**Screening crystals of three elements for a crystal with a given minimum direct gap**

The task is to pick, from 14 crystals of three elements, a crystal with a minimum direct gap of 1.49 eV within 0.10 eV. We calculate the minimum direct gap with r2SCAN+D3(BJ)-ATM in the unnamed code, one candidate at a time. We begin from the volume per atom of each candidate, known from earlier calculations and shown in the table below.

```
candidate         structure  volume per atom (Å³)
LaAlO3                 R-3c                 10.83
AlAgO2             P6_3/mmc                 10.93
KAlO2              P4_12_12                 14.47
AlInAs2                P3m1                 25.31
SrTiO3     cubic perovskite                 11.85
SrSnO3                 Pnma                 13.17
Rb2PtCl6              Fm-3m                 26.81
AlBAs2                 P3m1                 17.98
ScAlO3                 R-3c                  9.35
NaAlO2             P4_12_12                 12.29
AlAgSe2            P6_3/mmc                 22.84
LiAlO2             P4_12_12                 10.29
AlAgS2             P6_3/mmc                 19.40
GaAlAs2                P3m1                 22.57
```

In earlier results for crystals of three elements, the volume per atom and the minimum direct gap mostly move in opposite directions, those with a larger volume per atom having a smaller minimum direct gap. We follow this trend in choosing.

1. The search opens with AlInAs2, whose minimum direct gap is 0.92 eV.
2. This is too low, so we turn to a crystal with a smaller volume per atom: AlAgSe2, with 22.84 Å³. It gives 1.49 eV.

That settles the search: this crystal is the one that was looked for.